In this exercise we ask at which biaxial strain in the (0001) plane the volume per atom of ZnCdSeS (P3m1) reaches 22.5 Å³, within 0.1 Å³. We answer it with PET-OMAD-S calculations in UPET. For this exercise, a calculation can be done at -3, -2, -1 and 0 %, but not in between or beyond these values.

The first run, at −2 %, gives 22.9 Å³.
The value so far is too high. Since stretching a crystal usually gives it more volume, the next setting should be −3 %. It gives 22.5 Å³.
That is within the tolerance of the target, so no further runs are needed.